Here's the question. We have 13 crystals of three elements. Which one has an elastic constant C44 of 8.64 GPa, within 2.00 GPa? We calculate the elastic constant C44 with PBEsol in VASP, one candidate at a time.

Each candidate has a known mean nearest-neighbour distance from earlier calculations. They are listed below.

| candidate | structure | mean nearest-neighbour distance (Å) |
|---|---|---|
| Ti3InN2 | P6_3/mmc | 2.214 |
| CoSbS | P2_13 | 2.355 |
| TiCO4 | F-43m | 1.445 |
| ScPd2Sn | Heusler | 2.813 |
| Al3Ru3W2 | P-6m2 | 2.656 |
| LiTaO3 | P4/mbm | 2.051 |
| NbRhPb | half-Heusler | 2.689 |
| Tl3I2Br | P4/mmm | 3.500 |
| InNiAu2 | I-4m2 | 2.831 |
| LiTaO2 | P6_3/mmc | 2.110 |
| AlGa2Sb3 | I-4m2 | 2.653 |
| HfSiO | P4/nmm | 2.207 |
| TiCrN | P3m1 | 1.975 |

Earlier results on crystals of three elements tell us something. Mean nearest-neighbour distances and elastic constants C44 mostly move in opposite directions there. A larger mean nearest-neighbour distance points to a lower elastic constant C44. That guides the search.

1. Start with LiTaO3. It comes out at 70.68 GPa.
2. Too high. So next we want a larger mean nearest-neighbour distance. That's InNiAu2, at 2.831 Å. It gives 37.94 GPa.
3. That's above the target. We go for a larger mean nearest-neighbour distance: Tl3I2Br, with 3.500 Å. Result: 8.06 GPa.

That is within the tolerance of the target. So we have found it, after three runs.